A crystal with the chosen longitudinal speed of sound among crystals of space group Cc

Of 11 crystals of space group Cc, I want the one whose longitudinal speed of sound is 2.6 km/s, within 0.2 km/s. Calculations with PET-OMat-S in UPET 0.3.1 are done for one candidate at a time. Earlier calculations already give the mean nearest-neighbour distance for every candidate. These values are collected in the following table.

```
candidate  mean nearest-neighbour distance (Å)
NbSnBi                                   2.934
HfGe2N4                                  1.868
InAgSeS                                  2.554
Ge2SiN4                                  1.792
CdAgAsS3                                 2.380
Nb3AsP2                                  2.552
Cs5KZnSe4                                3.102
NbGaBi                                   2.827
AlGaInAs3                                2.511
MgMnZnN3                                 1.864
MgZnTeSe                                 2.573
```

For crystals of space group Cc, earlier results suggest that a larger mean nearest-neighbour distance mostly goes with a lower longitudinal speed of sound, and the choice of candidates follows this. First candidate: MgZnTeSe, with a longitudinal speed of sound of 4.0 km/s. Since the value is too high, a larger mean nearest-neighbour distance is needed. NbGaBi has 2.827 Å and gives 3.9 km/s. The result is above the target. I turn to a crystal with a larger mean nearest-neighbour distance, Cs5KZnSe4 (3.102 Å), which gives 2.5 km/s. That matches the target of 2.6 km/s, and the search stops after three runs.